For Sc3Al2InN6 (P3m1), we searched for the pressure at which the lattice parameter c equals 15.160 Å to within 0.008 Å, using PBEsol as implemented in VASP 6.6.1. Runs could be performed only at 0, 2, 4, 6 and 8 GPa.

The search begins at 6 GPa, with a result of 15.035 Å. At this point the value is too low. It is known that pressure usually shortens the lattice parameters. Following this, we chose 2 GPa, which gives 15.118 Å. The linear estimate based on the last two runs is about 0.0 GPa. At 0 GPa, the nearest setting available, the result is 15.162 Å. The result falls within the tolerance, which completes the search after three runs.